The mean nearest-neighbour distance of TiMo3CN3 (P3m1) should come to 2.1410 Å, within 0.0010 Å. I searched for the shear strain between [1-100] and [0001] that does this, using PET-MAD-S 1.6 in UPET 0.3.1. Keep in mind that the settings are limited to 0, +1.12, +2.25 and +3.38 %.

First I tried 0 %. The result was 2.1548 Å. My first run was at an end of the range. The value came out too high. That leaves settings on one side only, so I moved to +2.25 %. It gives 2.1404 Å. This lies within the tolerance of the target. The search took two runs. Interpolating between runs, exactly 2.1410 Å would be reached at about +2.16 %.